The question here is at which pressure the lattice parameter c of Mg2ZnCdO4 (R-3m) reaches 29.741 Å, within 0.040 Å. I answer it with calculations using r2SCAN in VASP. Runs are possible only at the following settings: 0, 5, 10 and 15 GPa.

The first run, at 10 GPa, gives 29.942 Å. So far the result is too high. It is known that pressure usually shortens the lattice parameters. That points to 15 GPa as the next setting, and it gives 29.733 Å.

This lies within the tolerance of the target, so the search ends here. Interpolated between the runs, 29.741 Å exactly corresponds to roughly 14.81 GPa.